Search over share of Ti replaced by Zr for a target mean nearest-neighbour distance in TiSe2 (CdI2 type)

At which share of Ti replaced by Zr does the mean nearest-neighbour distance of TiSe2 (CdI2 type) come to 2.5514 Å, within 0.0070 Å? We answer this with calculations using rev-vdW-DF2 in Quantum ESPRESSO. We restrict the calculations to the settings 0, 25, 50, 75 and 100 %, since the setup admits no others.

Starting at 25 %, we find 2.5762 Å. The result exceeds the target. We test 75 % to learn which way the value moves and get 2.6313 Å.

From a linear estimate through the last two points, the target lies at about 2 %. At the nearest setting, 0 %, we find 2.5538 Å. With this result inside the tolerance around the target of 2.5514 Å, the search concludes after three runs.